## Adjustment of the mean nearest-neighbour distance of CuAuSn2 (P-3m1) by variation of the strain along [0001] under uniaxial stress

The mean nearest-neighbour distance of CuAuSn2 (P-3m1) is to be brought to 2.6294 Å, within 0.0030 Å, by choice of the strain along [0001] under uniaxial stress. Runs at several settings are calculated with PBEsol in the unnamed plane-wave code. No settings other than -3.6, -2.4, -1.2 and 0 % are accessible for the runs.

At 0 %, a value of 2.6675 Å is found in the first run. Because stretching a crystal usually moves its atoms apart, a value that is too high indicates on which side the next setting should lie. The setting -1.2 % was taken and yielded 2.6526 Å. The last two runs are joined by a straight line, which meets the target at about -3.1 %. The nearest setting, -3.6 %, gives 2.6239 Å. Between -3.6 % and -1.2 % the target is crossed, so -2.4 % is calculated next, with 2.6382 Å as the result. No available setting gives a result within the tolerance. The target of 2.6294 Å lies between the results for the neighbouring settings -3.6 % and -2.4 %, but neither result is close enough. The closest is -3.6 %, with 2.6239 Å. A straight line between the two results reaches 2.6294 Å at about -3.1 %.